# Which of the crystals of space group P-4m2 reaches a chosen Fermi velocity

Among 15 crystals of space group P-4m2, we seek a Fermi velocity of 2.110 ×10⁵ m/s, allowing a deviation of 0.200 ×10⁵ m/s. Calculations with LDA in CP2K 2026.2 proceed one candidate at a time.

The starting point is the volume per atom of each candidate, which earlier calculations supply as follows.

| candidate | volume per atom (Å³) |
|---|---|
| Ni2NCl | 11.96 |
| MnFeTe2 | 20.82 |
| ZnCuO2 | 11.24 |
| Ni2NF | 9.60 |
| In2SbN | 23.20 |
| Si2GeC | 14.53 |
| GaBiN2 | 15.36 |
| Ni2BrN | 14.12 |
| AlSbAs2 | 26.79 |
| CrCuTe2 | 25.70 |
| GaSbN2 | 14.46 |
| AlSbP2 | 23.97 |
| Ga2SbN | 18.08 |
| Ni2HN | 7.78 |
| MoSiC2 | 11.37 |

Among crystals of space group P-4m2, a larger volume per atom mostly goes with a higher Fermi velocity, as earlier results show. The search uses this relation to choose its candidates.

For Ni2NF, our first candidate, the calculation yields 1.740 ×10⁵ m/s.

We are below the target and move to ZnCuO2, whose volume per atom of 11.24 Å³ is larger. This gives 2.190 ×10⁵ m/s.

With this crystal the search reaches its goal. It takes two runs in all.